Biaxial strain in the (0001) plane as a control on the mean nearest-neighbour distance of W4SeS7 (P3m1)

For W4SeS7 (P3m1), the question is which biaxial strain in the (0001) plane yields a mean nearest-neighbour distance of 2.4347 Å within 0.0008 Å. Calculations with PET-OMat-S+D3(BJ), carried out in UPET 0.3.1, provide the answer. Calculations are available only at the following settings: 0, +0.8, +1.6 and +2.4 %.

Starting at +1.6 %, the result is 2.4287 Å.

The current value is too low, and the physics offers a clear guide here: stretching a crystal usually moves its atoms apart. Following this, the search turns to +2.4 %, where the value is 2.4343 Å. That result is close enough to the target, so no further runs are needed. In total the search took two runs.